This search covered 9 crystals of space group R3m and sought a shear modulus of 71.4 GPa, within 2.0 GPa. Each candidate was calculated individually with PBE using SIESTA.

The following table lists the candidates together with their mean nearest-neighbour distance, taken from earlier calculations.

\begin{tabular}{lr}
\hline
candidate & mean nearest-neighbour distance (Å) \\
\hline
HgZnTe2 & 2.7492 \\
ZnSiSb2 & 2.6307 \\
GaAuSe2 & 2.5220 \\
ZnCd4TeSe4 & 2.6644 \\
ZnGeN2 & 1.9052 \\
TiSiC2 & 1.9475 \\
MgZnSe2 & 2.5153 \\
InAlSb2 & 2.7435 \\
MgZnO2 & 1.9990 \\
\hline
\end{tabular}

The selection relied on a trend observed earlier for crystals of space group R3m: where the mean nearest-neighbour distance was larger, the shear modulus was mostly lower.

First, 24.1 GPa was obtained for InAlSb2. The result fell short of the target, so a candidate with a smaller mean nearest-neighbour distance was calculated next. For MgZnO2, with 1.9990 Å, the result was 43.2 GPa. As the result was too low, ZnGeN2 followed, with a smaller mean nearest-neighbour distance of 1.9052 Å. It gave 70.7 GPa. This crystal was accordingly the one sought, and no further candidates were examined after three runs.